### Which of the crystals that contain boron had the elastic constant C11 we wanted

The search ran over 15 crystals that contain boron, looking for an elastic constant C11 of 470.19 GPa within 20.00 GPa. Candidates were calculated one after another with LDA in CP2K.

Here is the formation energy for each candidate, as known from earlier calculations.

\begin{tabular}{lrr}
\hline
candidate & structure & formation energy (eV/atom) \\
\hline
BN & R3m & -1.574 \\
VB & rock salt & -0.466 \\
B2PN & P3m1 & -0.478 \\
GaBP2 & P3m1 & -0.172 \\
AlBP2 & R3m & -0.253 \\
B2Te5 & I4/m & 0.238 \\
BP & wurtzite & -0.465 \\
In3BN4 & P-43m & -0.256 \\
CaB6 & Pm-3m & -0.395 \\
GaBP2 & R3m & -0.184 \\
GaB3P2N2 & P-6m2 & 0.032 \\
B2PN & R3m & -0.495 \\
InBP2 & R3m & 0.127 \\
AlB2AsP2 & I-4m2 & -0.204 \\
BAs & P-6m2 & 0.440 \\
\hline
\end{tabular}

For crystals that contain boron, earlier results suggested that when the formation energy was higher, the elastic constant C11 was mostly lower. That steered the choice. The search began with BP, at 428.11 GPa. With the result below the target, we chose B2PN (R3m), which had a lower formation energy at −0.495 eV/atom, and got 469.16 GPa. So this crystal was the one, and the search ended.